The aim of this part of the work was to locate the biaxial strain in the (001) plane for which the volume per atom of Cu2ZnSnSe4 (I-42m) equals 23.608 Å³ within a tolerance of 0.030 Å³. The calculations were carried out with PBEsol in SIESTA. Since runs are possible only at 0, +1.5, +3 and +4.5 %, the answer is restricted to these values.

The first calculation, at 0 %, gives 23.401 Å³. It is known that stretching a crystal usually gives it more volume. As the current result was too low, this pointed to +1.5 % as the next setting, and the run there gave 23.617 Å³. This is close enough to the target of 23.608 Å³ to fall within the tolerance, which ended the search.